**Dependence of the volume per atom of ZrTe (WC type) on the strain along [0001] under uniaxial stress**

This section determines the strain along [0001] under uniaxial stress that brings the volume per atom of ZrTe (WC type) to 23.33 Å³, to within 0.01 Å³, using PBEsol as implemented in the unnamed code. Calculations are available only at the settings -2.4, -1.2, 0, +1.2 and +2.4 %.

The first run, at 0 %, gives 23.30 Å³. At this stage the value was too low. It is known that stretching a crystal usually gives it more volume. The search therefore turned to +1.2 %, and the result was 23.34 Å³. That result is within the tolerance, and the search is complete after two runs. An interpolation between the calculated points places the exact value of 23.33 Å³ at roughly +0.90 %.